The task is to determine the biaxial strain in the (001) plane that brings the volume per atom of Sc7Cl10 (C2/m) to 23.121 Å³, allowing a deviation of 0.020 Å³. Each run is a PBEsol calculation in the unnamed code. Consider only -1.5, -1, -0.5 and 0 %, since runs at any other setting are not possible here.

The run at 0 % returns 23.579 Å³. With the value too high, the next setting is chosen on the side indicated by the fact that stretching a crystal usually gives it more volume. This is -0.5 %, and the result is 23.420 Å³.

Drawing a straight line through the last two results puts the target near -1.44 %. The closest setting available is -1.5 %. It gives 23.118 Å³. This meets the target of 23.121 Å³ within the tolerance. The search ends after three runs.